Task: among 12 crystals that contain sulfur, find one with a band gap of 1.29 eV, within 0.10 eV. I compute one candidate at a time, using G0W0@PBE in VASP 6.6.1. Before computing the values, I relaxed the structures with PBE+D3(BJ).

I already have the mean atomic mass for each candidate. It is listed here:

| candidate | mean atomic mass (u) |
|---|---|
| SiPbS4 (P-4m2) | 61 |
| Li3Al2GaS6 (C2) | 28 |
| WMo3Te2Se4S2 (Pm) | 92 |
| SiS2 (I-42d) | 31 |
| Sb2TeSeS (R3m) | 96 |
| ScBiTe2S (R3m) | 108 |
| SiS2 (CdI2 type) | 31 |
| GaS (P6_3/mmc) | 51 |
| Mo4TeSeS6 (Pm) | 65 |
| Bi2S3 (R-3m) | 103 |
| WMo3S8 (Pmm2) | 61 |
| ZrPtSe2S2 (P2/m) | 85 |

I rely on a trend seen in earlier results for crystals that contain sulfur: a higher mean atomic mass usually means a smaller band gap.

Starting with SiS2 (CdI2 type): 2.33 eV.

That is above the target. Next is SiPbS4, with a higher mean atomic mass of 61 u. Result: 1.34 eV.

This is the crystal I was looking for.